# Finding the thickness of a film with (11-20) faces that gives MgZnCdO3 (P3m1) a target band gap

The question is at which thickness of a film with (11-20) faces the band gap of MgZnCdO3 (P3m1) reaches 1.38 eV, within 0.02 eV. I answered it with PBE calculations in VASP 6.6.1. For this I'm restricted to runs at 5, 6.7, 8.4 and 10.1 Å.

I started at 8.4 Å and got 1.12 eV. The value is below the target, and with a single point I can't tell the direction, so I tried 10.1 Å next, which gives 1.06 eV. Wrong direction. Going to 6.7 Å, on the other side, gives 1.31 eV. That moves toward the target but falls short, so I pushed on to 5 Å. The result is 1.38 eV. That falls inside the tolerance, and the search took four runs in total.